Step by step: reaching a chosen surface energy in Al2TeC (R3m) by changing the thickness of a film with (11-20) faces

At which thickness of a film with (11-20) faces does the surface energy of Al2TeC (R3m) reach 0.38 J/m², within 0.03 J/m²? We answer this with calculations using PET-MAD-S 1.6 in UPET. Runs are available at 5.4, 9.1, 12.7 and 16.3 Å and at no other settings.

Our starting point is 16.3 Å, which gives 0.21 J/m². The value from the first run, made at the end of the range, is too low. The remaining settings all lie on one side, so 9.1 Å comes next. It yields 0.49 J/m². One result at 9.1 Å is on one side of the target and one at 16.3 Å on the other, so we try 12.7 Å in between and get 0.40 J/m². We are now close enough to the target of 0.38 J/m², and the search is complete after three runs.